Maximum zone-centre phonon frequency without LO shift across crystals that contain zinc and the search for a target value

The task is to pick out, from 14 crystals that contain zinc, a crystal whose maximum zone-centre phonon frequency without LO shift is 386.0 cm⁻¹ within 20.0 cm⁻¹. Each candidate is calculated in turn with MACE-MPA-0, using MACE 0.3.16. Here is the bulk modulus of each candidate, as known from earlier calculations:

| candidate | bulk modulus (GPa) |
|---|---|
| MgZn4CuO6 (P3m1) | 127.49 |
| ZnCdCu2O4 (Pm) | 108.10 |
| ZnCdSeO (I2_12_12_1) | 71.87 |
| Zn2In2O5 (P6_3/mmc) | 135.66 |
| ZnO (zinc blende) | 129.42 |
| ScZn5 (P6/mmm) | 79.74 |
| MgZn3Cd3O7 (Cm) | 103.97 |
| ZnAu2SnTe4 (I-42m) | 39.64 |
| CaZn3O4 (I-42m) | 108.38 |
| MgZnCdSe3 (P3m1) | 63.67 |
| ZnCdSi4O10 (Amm2) | 167.75 |
| LiZnFe2As2 (P4mm) | 91.00 |
| MgZnAl4S8 (F-43m) | 90.53 |
| Zn5CuO6 (P31m) | 125.88 |

Earlier results for crystals that contain zinc show that those with a higher bulk modulus mostly have a higher maximum zone-centre phonon frequency without LO shift, so I used that to guide the choice.

1. First came MgZn3Cd3O7. Its maximum zone-centre phonon frequency without LO shift came out at 513.4 cm⁻¹.
2. The result lies above the target. The next candidate was ScZn5, with a lower bulk modulus of 79.74 GPa, and it gave 266.0 cm⁻¹.
3. A linear estimate from the last two results points to a bulk modulus of about 91.49 GPa. I took LiZnFe2As2, the nearest of those left with 91.00 GPa, and got 386.5 cm⁻¹.

Since that is close enough to 386.0 cm⁻¹, this crystal is the one the search was meant to find, and the search ends after three runs.